The aim is to identify which of 13 crystals of space group P3m1 has a band gap of 2.02 eV within 0.08 eV. Candidates are calculated one after another with HSE06+D3(BJ) in VASP. These calculations were performed on structures that had already been relaxed at the r2SCAN level. For all candidates, the mean atomic mass is available in advance, as listed below.

```
candidate   mean atomic mass (u)
GaIn5As6                    91.1
HgCdSe2                    117.7
Mg4TeSeS2                   46.0
Cd4TeSeS2                   90.0
In3P2N                      70.1
SiGe11                      68.9
GaIn5P6                     69.1
Al2InAsP2                   50.9
In2SbP                      95.6
Ga2InSbAs2                  87.6
Cd4Hg2Se5S                 106.5
Hg4TeSeS2                  134.1
Al2InSbAs2                  73.4
```

The choice of candidates is guided by earlier results for crystals of space group P3m1, in which a higher mean atomic mass mostly goes with a smaller band gap.

As the first candidate, Hg4TeSeS2 is calculated, and its band gap comes out as 0.00 eV.

The last result falls short of the target. A candidate with a lower mean atomic mass is therefore calculated: SiGe11 (68.9 u), which yields 0.88 eV.

A lower mean atomic mass is sought in the next candidate because the last result lies below the target. This leads to Mg4TeSeS2, with 46.0 u, which gives 2.30 eV.

From the last two results, a linear estimate points to a mean atomic mass of roughly 50.5 u. Among those left, Al2InAsP2 is closest with 50.9 u. It returns 2.07 eV.

With this result inside the tolerance, the crystal is identified as the one sought, after four runs.